How the pressure must be set to reach the wanted density in LuYAl2O6 (P-3m1)

Find the pressure that brings the density of LuYAl2O6 (P-3m1) to 6.04 g/cm³ within 0.03 g/cm³. Calculations use PBEsol in VASP. Restrict the search to 0, 5, 10 and 20 GPa, since these are the only settings at which runs can be carried out.

Run 1 at 20 GPa: 6.60 g/cm³. So far the result is too high, and pressure raises the density. This points to 10 GPa, where we obtain 6.34 g/cm³. A straight line through the two latest results meets the target near -1.5 GPa, so the next run is at 0 GPa: 6.04 g/cm³. That lies within the tolerance, and the search is complete after three runs.